From a set of 8 crystals of two elements, a crystal with a band gap of 1.75 eV, allowing a deviation of 0.10 eV, is to be found. Each candidate is calculated individually in the unnamed plane-wave code at the DD-RSH-CAM level. Prior to these calculations, all structures were relaxed with HSE06+D3.

For all candidates, the mean atomic mass is available in advance, as listed below.

<table>
<tr><th>candidate</th><th>structure</th><th>mean atomic mass (u)</th></tr>
<tr><td>Se2C</td><td>rutile</td><td>56.7</td></tr>
<tr><td>WS2</td><td>R3m</td><td>82.7</td></tr>
<tr><td>CS2</td><td>Pnma</td><td>25.4</td></tr>
<tr><td>Se2C</td><td>Pnma</td><td>56.7</td></tr>
<tr><td>InSe</td><td>R3m</td><td>96.9</td></tr>
<tr><td>Te2C</td><td>Pnma</td><td>89.1</td></tr>
<tr><td>MoSe2</td><td>P6_3/mmc</td><td>84.6</td></tr>
<tr><td>InSe</td><td>P-6m2</td><td>96.9</td></tr>
</table>

The choice of candidates is guided by earlier results for crystals of two elements, in which a higher mean atomic mass mostly goes with a smaller band gap. As the first candidate, CS2 is calculated, and its band gap comes out as 5.90 eV. This result is above the target, so a crystal with a higher mean atomic mass is taken next: WS2, whose mean atomic mass is 82.7 u. It gives 1.73 eV. The target is thereby met within the tolerance, and this crystal is taken as the one looked for.